The task is to find, among 11 crystals that contain sulfur, one whose band gap equals 1.045 eV to within 0.100 eV. Candidates are calculated one after another with LDA (VWN), using FLEUR. The geometries were not optimised in these calculations but taken from an earlier relaxation with PBEsol.

The table below gives the known mean atomic mass of every candidate.

\begin{tabular}{lrr}
\hline
candidate & structure & mean atomic mass (u) \\
\hline
LaPbS2 & P4/mmm & 103 \\
Mg2SeS & P-4m2 & 40 \\
ZnBeS2 & P3m1 & 35 \\
Eu4Te2SeS & P4/mmm & 122 \\
K4SeS & R-3m & 45 \\
VCu3Se2S2 & Cmm2 & 58 \\
Sn3Se2S & P-3m1 & 91 \\
Mg3Se2S & P3m1 & 44 \\
Zn5CdS6 & P3m1 & 53 \\
K2S & antifluorite & 37 \\
KAg2PS4 & I-42m & 52 \\
\hline
\end{tabular}

The choice of candidates is guided by a trend seen in earlier results for crystals that contain sulfur, in which a higher mean atomic mass is mostly accompanied by a smaller band gap.

The search starts with Eu4Te2SeS, which gives 0.000 eV. Since the value is too low, the next candidate should have a lower mean atomic mass. Sn3Se2S, with 91 u, gives 0.000 eV. Too low, then. Moving to a lower mean atomic mass leads to VCu3Se2S2 (58 u), for which the calculation returns 0.838 eV. The target should lie near a mean atomic mass of 50 u, by a straight line through the last two results. KAg2PS4 has 52 u, the nearest value left. The calculation gives 1.075 eV. With this value close to 1.045 eV, the search has found its crystal after four runs.